Among 10 crystals that contain carbon, a crystal with a density of 12.253 g/cm³ (tolerance 0.300 g/cm³) is sought. Each candidate is calculated separately with r2SCAN in VASP 6.6.1.

Each candidate is listed with its mean atomic mass, which does not need to be calculated.

| candidate | structure | mean atomic mass (u) |
|---|---|---|
| Hf3Cr3C4 | P3m1 | 73.95 |
| SrC2S2N2 | C2/c | 29.11 |
| Si2Ge3Pb2C | Pmm2 | 87.56 |
| Ta2Nb3C5 | Immm | 70.07 |
| NbW2CN2 | Cm | 83.44 |
| TiTaCN | R3m | 63.71 |
| TiSi4C5 | R3m | 22.03 |
| TaNb4C5 | C2/m | 61.26 |
| Ta3V3C2N | P3 | 81.52 |
| YMg2SbC | P4/mmm | 54.26 |

In earlier results for crystals that contain carbon, crystals with a higher mean atomic mass mostly also had a higher density, and this is used to direct the search. The first candidate is TiSi4C5. Its density is 3.362 g/cm³. Since the value falls short of the target, the search moves to a higher mean atomic mass. NbW2CN2, at 83.44 u, gives 12.361 g/cm³. The value lies within the tolerance around the target of 12.253 g/cm³, so this crystal is the one sought.